This search covers 12 crystals that contain mercury. The target is a formation energy of -1.72 eV/atom, within 0.02 eV/atom. PBE calculations in Quantum ESPRESSO are run for one candidate at a time.

For every candidate, the mean atomic mass is known in advance. It is listed below.

```
candidate   structure  mean atomic mass (u)
Zn2CdHgSe4      P-42m                  95.0
Hg2PBr            R3m                 128.0
HgPdPb4          I422                 189.3
Ba2ZnHgO4          P2                  75.6
CaIn10Hg       P6/mmm                 115.7
ZnHg2SeS2        P3m1                 101.6
Hg4SnTeSe4        R3m                 136.5
Zn2Hg2SeS3       P3m1                  88.4
Mg2CdHgTe4         Cm                 109.0
CuAuHgI4         P222                 138.4
Ca2Hg3Sn         R-3m                 133.4
BaHg        CsCl type                 169.0
```

Earlier results for crystals that contain mercury show that those with a higher mean atomic mass mostly have a higher formation energy. This trend guides the choice of candidates. The search begins with Ca2Hg3Sn, which gives a formation energy of -0.35 eV/atom. The target is lower than this result. A candidate with a lower mean atomic mass is therefore chosen. Ba2ZnHgO4, at 75.6 u, gives -1.73 eV/atom. This is the crystal that was looked for. No further candidates need to be checked.